Identification of a crystal with a specified band gap among crystals of space group Cm

This search concerns 11 crystals of space group Cm, of which one with a band gap within 0.1 eV of 2.9 eV is to be found. Each candidate is evaluated separately in GPAW 26.7.0 with PBE.

For guidance, the mean atomic mass of every candidate, known in advance, is tabulated below.

```
candidate     mean atomic mass (u)
BaPbBiSbS6                    86.8
SiGe2C2                       39.5
W3Mo5N8                       71.5
Si2Ge2SnC                     55.4
Al4As3P                       45.5
Al2GaBN4                      23.8
Al2GaAsP2                     43.4
GeSnTeS                       87.8
AlGaIn2Sb3As                  95.8
Tl3SeS2N                     110.0
HfTi2Si3C6                    35.9
```

Among crystals of space group Cm, a higher mean atomic mass has mostly been found together with a smaller band gap in earlier results, and the search is guided accordingly. The search begins with HfTi2Si3C6, giving 1.2 eV. As the last result is too low, Al2GaBN4, with a lower mean atomic mass (23.8 u), was calculated next and gave 2.9 eV. The value falls within the tolerance, so the search was stopped at this crystal.